This record addresses the following question: which of 14 crystals of space group Cm that contain selenium has a formation energy of -0.7497 eV/atom, within 0.0500 eV/atom? The formation energy is calculated for one candidate at a time with PBEsol in VASP. The candidates and their known mean atomic mass are as follows.

| candidate | mean atomic mass (u) |
|---|---|
| Zn3HgTeSe3 | 95 |
| Zn3Cd3Te5Se | 104 |
| Ti2NiSe2S2 | 54 |
| Zn3HgSe4 | 89 |
| Ti2FeSeS3 | 47 |
| Al3GaSe6 | 62 |
| Zn6TeSe3S2 | 68 |
| Au2HgSnSe3S | 123 |
| Na2MgSnSe3S | 57 |
| Ta2BiPSe4O4 | 82 |
| Mg4Se3S | 46 |
| Na2HgSiTeSe3 | 80 |
| Fe3Cu3Se4 | 67 |
| CdPb3Te2Se2 | 143 |

The search draws on a tendency seen in earlier results for crystals of space group Cm that contain selenium, where those with a higher mean atomic mass mostly also have a higher formation energy.

Fe3Cu3Se4 is taken first. Its formation energy comes out as -0.0052 eV/atom.

The value is above the target. Next comes a crystal with a lower mean atomic mass: Mg4Se3S, at 46 u. Its result is -1.2666 eV/atom.

A linear estimate from the last two results places the target near a mean atomic mass of 55 u. The closest remaining candidate is Ti2NiSe2S2, at 54 u, which yields -1.1248 eV/atom.

Too low, so the search moves to a higher mean atomic mass. Al3GaSe6, with 62 u, gives -0.7178 eV/atom.

This value lies within the tolerance, which identifies the crystal sought. The search stops after four runs.